# Locating, among crystals of space group C2, a crystal of given minimum direct gap

Which of 8 crystals of space group C2 reaches a minimum direct gap of 5.83 eV, within 0.10 eV? To answer this, I computed the minimum direct gap of one candidate at a time with G0W0@PBE in ABINIT. The crystal structures were relaxed beforehand with PBE+D3(BJ).

The mean atomic mass of each candidate is already known and is listed in the table below.

```
candidate  mean atomic mass (u)
Hg3SeS2                  124.14
KCuH2O2                   22.78
InPTe2S2                  77.52
AlPTe2S2                  62.88
SeS2                      47.70
ZnHg2Se3                 117.25
KLiH2O2                   13.34
Cd3SeS2                   80.05
```

The choice of candidates was guided by earlier results for crystals of space group C2, in which a higher mean atomic mass was mostly accompanied by a smaller minimum direct gap. I began with ZnHg2Se3 and found a minimum direct gap of 1.39 eV. The result lies below the target, which calls for a lower mean atomic mass. I took KCuH2O2, at 22.78 u, and its calculation gave 4.69 eV. With the result too low, I selected KLiH2O2, which has a lower mean atomic mass of 13.34 u. It yielded 5.83 eV. The crystal thus meets the criterion, and the search was complete after three runs.